Here the pressure is varied until the lattice parameter c of SnO2 (rutile) lies within 0.0008 Å of 3.1791 Å. Every run uses LDA and the program ABINIT. The settings at which a run can be made are 0, 1.5, 3 and 6 GPa, and none besides.

Starting at 0 GPa, the result is 3.1955 Å. As the current value is too high and pressure usually shortens the lattice parameters, the search moves to 3 GPa. This gives 3.1873 Å. The straight line through the last pair of points crosses the target at about 6.0 GPa, so the next run is at 6 GPa, the nearest setting. It yields 3.1796 Å. This lies within the tolerance, so we are finished after three runs.